For HfWO5 (Pm), the mean nearest-neighbour distance is to be brought to 1.940 Å, within 0.001 Å, by varying the biaxial strain in the (001) plane. Calculations with PET-OMat-S in UPET 0.3.1 supply the values. No setting other than -1, 0, +1 and +2 % is available for a run.

At 0 %, the starting point, the result is 1.928 Å. So far the result is too low. It is known that stretching a crystal usually moves its atoms apart. The search therefore moves to +2 %, which gives 1.939 Å. The search ends here, after two runs. The result is within the tolerance.